This search concerns CaWO4 (I4_1/a): which biaxial strain in the (001) plane brings its volume per atom to 13.24 Å³, within 0.02 Å³? Each run is a calculation with PBE in VASP 6.6.1. Runs can be carried out at the following settings only: -3, -2, -1 and 0 %.

The initial run at 0 % gives a value of 13.56 Å³. It is known that stretching a crystal usually gives it more volume. With the current value too high, this points to -1 % as the next setting, which gives 13.40 Å³. From a straight line through the last two points, about -2.0 % is expected to meet the target. The nearest setting is -2 %, and it gives 13.24 Å³. The target is 13.24 Å³, and this result falls within the tolerance. The search ends after three runs.